The volume per atom of crystals of space group Amm2 and the search for a target value

Among 17 crystals of space group Amm2, we search for one with a volume per atom of 29.69 Å³ within 0.90 Å³, calculating each candidate separately with AM05 in SIESTA.

The following table gives the known mean atomic mass of each candidate.

| candidate | mean atomic mass (u) |
|---|---|
| Ga4AsP3 | 56 |
| NbPb2BiO6 | 81 |
| BaHf2PbO6 | 80 |
| MgZn3O4 | 36 |
| ZrTi3O8 | 30 |
| RbNbO3 | 45 |
| Zn3CdTe4 | 102 |
| Si22SnC | 31 |
| Li2NbVO6 | 25 |
| Li2TaNbO6 | 38 |
| BaCaTi2O6 | 37 |
| Zn2Pb6Te5Se3 | 141 |
| KLaTi2O6 | 37 |
| Li2NbBiO6 | 41 |
| ZnCd3Te4 | 114 |
| TaNbN2 | 75 |
| Cd3PbTe4 | 132 |

Among crystals of space group Amm2, a higher mean atomic mass has mostly come with a larger volume per atom in earlier results. The search used this to decide which candidate to try.

For the first candidate, BaHf2PbO6, the result is 14.26 Å³. Too low, so a crystal with a higher mean atomic mass is tried: Zn2Pb6Te5Se3, at 141 u, which gives 30.32 Å³. The result matches the target of 29.69 Å³ within the tolerance, so this crystal is the one sought.